## The pressure required for a given lattice parameter a of Al3Ga3Bi2Sb3As (Cm)

The aim is to establish the pressure for which the lattice parameter a of Al3Ga3Bi2Sb3As (Cm) lies within 0.01 Å of 7.28 Å. To this end, runs at several settings were made with PET-MAD-S 1.6 in UPET 0.3.1. Calculations can be performed only at the following settings: 0, 1.5, 3, 4.5 and 6 GPa.

A first calculation at 3 GPa yields 7.39 Å. The next run uses 6 GPa and gives 7.28 Å. This setting was chosen because the value so far was too high, and pressure usually shortens the lattice parameters. The result is thus close enough to the target, and the search is complete after two runs.